We search 8 crystals of three elements for a minimum direct gap of 0.899 eV, within 0.070 eV. Each candidate needs its own calculation. These use rMS-RPBEl in VASP. Structure relaxation was done separately, with r2SCAN. The mean atomic mass is already known for each candidate. The table lists it.

| candidate | structure | mean atomic mass (u) |
|---|---|---|
| AlGa4Sb5 | R3m | 91.5 |
| AlGa4As5 | R3m | 68.0 |
| AlGa4P5 | R3m | 46.1 |
| TiGeO4 | Pmn2_1 | 30.7 |
| AlGa4N5 | R3m | 37.6 |
| HfGeO4 | Pmn2_1 | 52.5 |
| MgTa2O6 | Cmmm | 53.6 |
| LaNiBi | half-Heusler | 135.5 |

We know something about crystals of three elements from earlier results. When their mean atomic mass rises, their minimum direct gap mostly falls. So a candidate with a higher mean atomic mass likely has a smaller minimum direct gap. We begin with MgTa2O6, which gives 2.799 eV. This is too high. So we pick a crystal with a higher mean atomic mass: LaNiBi, with 135.5 u. It gives 0.628 eV. This is too low. So we pick a crystal with a lower mean atomic mass: AlGa4Sb5, with 91.5 u. It gives 0.256 eV. The result for AlGa4Sb5 moved away from the target. This goes against the rule of thumb. So the mean atomic mass is not all that counts. We continue the search. We are below the target. Next is AlGa4As5, with a lower mean atomic mass of 68.0 u. Its result is 0.881 eV. The value agrees with 0.899 eV within the tolerance. So this crystal is the one we wanted.